Our task is to locate the biaxial strain in the (0001) plane that brings the mean nearest-neighbour distance of SiSn3Se8 (P-3m1) to 2.642 Å, within 0.001 Å, by means of PBE+D3(BJ) calculations in GPAW 26.7.0. Only the settings -2.25, -1.5, -0.75 and 0 % may be used for runs. Intermediate values are not accessible.

We begin at -1.5 %, which yields 2.650 Å.

We know from physics that stretching a crystal usually moves its atoms apart. With the present value too high, the appropriate next setting is -2.25 %, and the calculation there gives 2.642 Å.

This value is close enough to 2.642 Å, and the search is complete after two runs.